I want to find which of 10 crystals that contain silver has a maximum zone-centre phonon frequency without LO shift of 1498.3 cm⁻¹, within 50.0 cm⁻¹. I calculate the maximum zone-centre phonon frequency without LO shift one candidate at a time with PBEsol in VASP.

For each candidate the table gives the known mean atomic mass.

| candidate | structure | mean atomic mass (u) |
|---|---|---|
| AgPt | P-3m1 | 151.48 |
| Ag3SBr | R3 | 87.11 |
| NaAg2 | cubic Laves | 79.58 |
| ScAg2AsS4 | P2/m | 57.98 |
| Mg2CdAg | Heusler | 67.22 |
| Ag2BC2 | I4/mmm | 50.11 |
| InAgO2 | P6_3/mmc | 63.67 |
| AgCNO | R3m | 37.47 |
| AgWO3 | cubic perovskite | 67.94 |
| Y2CoAgBi2 | R3m | 127.10 |

Earlier results for crystals that contain silver show that those with a higher mean atomic mass mostly have a lower maximum zone-centre phonon frequency without LO shift. I use this to guide the choice.

The first run, on AgWO3, gives 640.4 cm⁻¹.

That is too low, so I take a crystal with a lower mean atomic mass: Ag2BC2, with 50.11 u. It gives 1464.4 cm⁻¹.

That matches the target of 1498.3 cm⁻¹, so the search ends here after two runs.